**Screening crystals that contain rubidium for a target longitudinal speed of sound**

The question here is which of 14 crystals that contain rubidium has a longitudinal speed of sound of 4.25 km/s, within 0.10 km/s. The longitudinal speed of sound is calculated one candidate at a time with PBE in VASP. Each candidate's mean atomic mass, which is known beforehand, is given below.

| candidate | structure | mean atomic mass (u) |
|---|---|---|
| RbHgF3 | cubic perovskite | 69 |
| RbCl | rock salt | 60 |
| RbLiS | P6_3/mmc | 41 |
| CsRbBr2 | P4/mmm | 95 |
| CsRbBr2 | R-3m | 95 |
| CsRbPtCl6 | F-43m | 70 |
| RbGeBr3 | cubic perovskite | 80 |
| RbKCl2 | P4/mmm | 49 |
| RbMgF3 | cubic perovskite | 33 |
| Rb2WCl6 | Fm-3m | 63 |
| Rb2KScH6 | Fm-3m | 26 |
| RbKZn2F6 | Fm-3m | 37 |
| Rb2TaNbO6 | Fm-3m | 54 |
| CsRbNa4B2O6 | Pmm2 | 31 |

Earlier results for crystals that contain rubidium show that those with a higher mean atomic mass mostly have a lower longitudinal speed of sound. This guides the choice of the next candidate.

1. A first calculation, for RbKCl2, yields 3.26 km/s.
2. Since the value is too low, the next candidate is RbMgF3, with a lower mean atomic mass of 33 u. Its result is 5.51 km/s.
3. From a linear estimate through the last two results, the target lies near a mean atomic mass of 42 u. The closest remaining candidate is RbLiS, at 41 u, which gives 4.29 km/s.

This crystal is the one sought, and the search ends with three runs in total.